The aim is a density of 6.608 g/cm³ for GeSb2Te4 (I-4m2), within 0.010 g/cm³. The pressure required is searched for with LDA in CP2K 2026.2. No settings other than 0, 0.5, 1, 1.5 and 2 GPa were considered in the runs.

At 1 GPa, the first run yields 6.551 g/cm³. So far the value is too low. 2 GPa is tried next, since pressure raises the density. It gives 6.673 g/cm³. A straight line through the last two runs reaches the target at about 1.47 GPa. The nearest available setting, 1.5 GPa, gives 6.614 g/cm³. With this, the tolerance is satisfied. In total, three runs were made.